## Target band gap among crystals of three elements

The aim is to find, among 8 crystals of three elements, one with a band gap of 8.6 eV (tolerance 0.1 eV). Candidates are calculated one by one using B3LYP in VASP. Structures were taken as relaxed with HSE06 prior to the calculations reported here. For reference, the mean atomic mass of every candidate is given below.

| candidate | mean atomic mass (u) |
|---|---|
| MgSiO3 (R-3) | 20.08 |
| ZnSiAs2 (I-42d) | 60.83 |
| ZnSnP2 (I-42d) | 61.51 |
| CuBSe2 (I-42d) | 58.07 |
| Ga4SbP3 (P6_3mc) | 61.70 |
| AlCuTe2 (I-42d) | 86.43 |
| Mg2AsP7 (P1) | 34.04 |
| Ga8Sb7P (P3m1) | 90.07 |

Among crystals of three elements, a higher mean atomic mass has mostly gone with a smaller band gap in earlier results. The search used this as a guide.

First candidate: AlCuTe2, 2.5 eV. To bring the value up, a candidate with a lower mean atomic mass is needed. MgSiO3, whose mean atomic mass is 20.08 u, gives 8.6 eV. MgSiO3 meets the target with 8.6 eV, after two runs.